For ScGaIn2O6 (R3), the biaxial strain in the (10-10) plane giving a mean nearest-neighbour distance of 2.050 Å, within 0.001 Å, is located through PBEsol calculations in VASP. Only the following settings are available for runs: -3, -1.5, 0, +1.5 and +3 %.

Run 1 is at 0 %: 2.043 Å. Stretching a crystal usually moves its atoms apart. As the value is too low, +1.5 % is the next setting to try. It gives 2.050 Å. This is close enough to 2.050 Å. The search is complete.